**Reaching a chosen density in TiW (Cmmm) by adjusting the biaxial strain in the (010) plane**

We determine the biaxial strain in the (010) plane at which the density of TiW (Cmmm) reaches 11.796 g/cm³ within 0.020 g/cm³, using r2SCAN calculations in the unnamed code. Runs are available at 0, +1, +2 and +3 % and at no intermediate values.

Initially, at 0 %, the value is 12.019 g/cm³. At this stage the result is too high. It is known that stretching a crystal usually lowers its density. The search therefore moves to +1 %, which yields 11.904 g/cm³. The linear estimate from the last two runs is about +1.9 %. At +2 %, nearest to it, the result is 11.790 g/cm³. Reaching 11.790 g/cm³ at +2 %, the calculation meets the target.